The target is a band gap of 0.41 eV for GaInAsP (Pmm2), to within 0.01 eV. The setting varied is strain along [010] under uniaxial stress, and each run uses r2SCAN in GPAW. The crystal structures had been relaxed with PBE before these calculations. The data cover the settings -1.2, 0, +1.2 and +2.4 % and no others.

Starting at 0 % yields 0.52 eV. Too high, and with only one point the trend is unknown. A run at -1.2 % gives 0.58 eV. A straight line through the last two runs reaches the target at about +2.2 %. The nearest available setting is +2.4 %, which gives 0.38 eV. Between 0 % and +2.4 % the target must be crossed. At +1.2 %, in that interval, the result is 0.45 eV. Between +1.2 % and +2.4 %, which are neighbours among the available settings, the result passes through 0.41 eV, yet neither run lands within the tolerance. The search ends with +2.4 % as the closest, at 0.38 eV. Interpolating linearly gives about +1.9 %.

All runs are collected in the following table, in the order carried out.

\begin{tabular}{lr}
\hline
strain (\%) & band gap (eV) \\
\hline
0 & 0.52 \\
-1.2 & 0.58 \\
2.4 & 0.38 \\
1.2 & 0.45 \\
\hline
\end{tabular}